Pressure as a means of adjusting the minimum direct gap of HfPbSO2 (P4/mmm)

We sought the pressure at which the minimum direct gap of HfPbSO2 (P4/mmm) reaches 1.459 eV, within 0.008 eV, using PBE calculations in CP2K. Only the settings 0, 2.5, 5, 7.5 and 10 GPa can be computed.

At 10 GPa, the first calculation gave 1.308 eV.

Starting at the limit of the range, the first run gave too low a value. The remaining settings all lie on one side of it. Of these, 5 GPa comes next. Its run gives 1.391 eV.

A straight line through the last two runs reaches the target at about 0.9 GPa. The nearest available setting is 0 GPa, which gave 1.475 eV.

The target lies between the results at 0 GPa and 5 GPa, so the next run was at 2.5 GPa, between them. It gave 1.433 eV.

No available setting meets the tolerance. The results for 0 GPa and 2.5 GPa, two adjacent settings, lie on either side of 1.459 eV. The better of these is 0 GPa, giving 1.475 eV. Interpolating linearly between them, the target would be reached at about 1.0 GPa.